Target: a minimum direct gap of 1.286 eV, within 0.080 eV. Candidates: 14 crystals of three elements. Each is calculated in turn with PBEsol, using Quantum ESPRESSO.

Earlier calculations give the formation energy of each candidate:

```
candidate     structure  formation energy (eV/atom)
LiNbO3             Pnma                     -2.6216
Zn3SeS2           I-4m2                     -0.7628
MgCd4Te5          I-4m2                     -0.4576
Hg3Pb2S5          I-4m2                     -0.2139
Ga2InP3              Cm                     -0.3213
Cd2SeS       I2_12_12_1                     -0.5886
ScInO3           I4/mcm                     -2.0473
Ga3AsP2              Cc                     -0.3739
Zr3Sn3N8           Imm2                     -0.7331
ZrCoBi     half-Heusler                     -0.4850
RuSO             Pmn2_1                     -0.8063
Ga3InO6              R3                     -1.8456
B3AsP2             P3m1                     -0.2823
LiAsO3             R-3c                     -1.3774
```

Guide: among crystals of three elements, earlier results link a higher formation energy with a smaller minimum direct gap in most cases. The first candidate is Zr3Sn3N8. Its minimum direct gap comes out as 1.009 eV. Since the value is too low, the next candidate has a lower formation energy: RuSO, with -0.8063 eV/atom. Result: 1.356 eV. That is the crystal we were looking for, found after two runs.